Task: among 10 crystals that contain tungsten, find one whose volume per atom is 26.350 Å³, within 0.400 Å³. The volume per atom comes from rVV10 calculations in the unnamed plane-wave code, done one at a time. For each candidate, the mean atomic mass is already available:

<table>
<tr><th>candidate</th><th>mean atomic mass (u)</th></tr>
<tr><td>WMoS4 (P-6m2)</td><td>68.0</td></tr>
<tr><td>NbWTe4 (P-6m2)</td><td>131.2</td></tr>
<tr><td>WMo3Se12 (Pm)</td><td>88.7</td></tr>
<tr><td>WMoO6 (Pmn2_1)</td><td>47.0</td></tr>
<tr><td>W2MoS6 (P3m1)</td><td>72.9</td></tr>
<tr><td>NbWTe2Se2 (P3m1)</td><td>115.0</td></tr>
<tr><td>WSe2 (R3m)</td><td>113.9</td></tr>
<tr><td>PdWSe2S2 (Cm)</td><td>85.4</td></tr>
<tr><td>WMoSeS3 (Pm)</td><td>75.8</td></tr>
<tr><td>Re2W2Se7S (Pm)</td><td>110.4</td></tr>
</table>

For crystals that contain tungsten, earlier results show that the volume per atom is mostly larger where the mean atomic mass is higher. This helps in choosing which candidate to try. WMoS4 is calculated first. The result is 18.570 Å³. The result is below the target. A crystal with a higher mean atomic mass is next, WSe2 at 113.9 u, and it gives 21.382 Å³. Since the value is too low, NbWTe4 is chosen next for its higher mean atomic mass, 131.2 u. It gives 27.369 Å³. That is too high, so the next candidate has a lower mean atomic mass: NbWTe2Se2, with 115.0 u. It gives 24.783 Å³. The search ends without a match. Based on the results so far and the rule that guided the search, the wanted crystal should have a mean atomic mass between 115.0 u and 131.2 u. None of the untried candidates falls in that range. The closest result was that of NbWTe4, at 27.369 Å³.